We seek the pressure at which BiSbO4 (I4_1/a) attains a volume per atom of 13.761 Å³ to within 0.040 Å³, determining it through PBE calculations in VASP. In practice this question can only be addressed at 0, 2.5, 5 and 7.5 GPa, since these are the only settings at which runs are possible.

At 0 GPa, the initial calculation yields 14.073 Å³. The result so far was too high, and since pressure lowers the volume per atom, the next run used 5 GPa, which gave 13.505 Å³.

Linear estimation from the two most recent results places the target near 2.7 GPa. The closest setting on offer is 2.5 GPa, where the result is 13.774 Å³. This value is within the tolerance of the target, so no further runs were needed, and the search was complete after three runs.